### Selecting among crystals of two elements by minimum direct gap

Which of 9 crystals of two elements reaches a minimum direct gap of 1.1 eV, within 0.1 eV? Candidates are calculated one after another with LDA in Quantum ESPRESSO. Before the calculations, each structure was relaxed with PBEsol. The candidates, with their known mean atomic mass:

```
candidate  structure  mean atomic mass (u)
Al2O3           C2/m                    20
Nb2O5           Pmm2                    38
La2O3         P6/mmm                    65
Nb2O5           Pmmn                    38
BaS2          I4/mmm                    67
In2O3           R-3c                    56
GeO2          P3_121                    35
NaBr       rock salt                    51
RuSe2           Pa-3                    86
```

For crystals of two elements, earlier results link a higher mean atomic mass to a smaller minimum direct gap in most cases. This trend guides which candidate comes next. The first candidate is NaBr, with a minimum direct gap of 3.9 eV. RuSe2 follows, chosen for its higher mean atomic mass of 86 u. Result: 0.5 eV. The result is below target. Next is BaS2, with a lower mean atomic mass of 67 u, giving 1.0 eV. That meets the target within the tolerance. This crystal is the one sought, and the search ends here.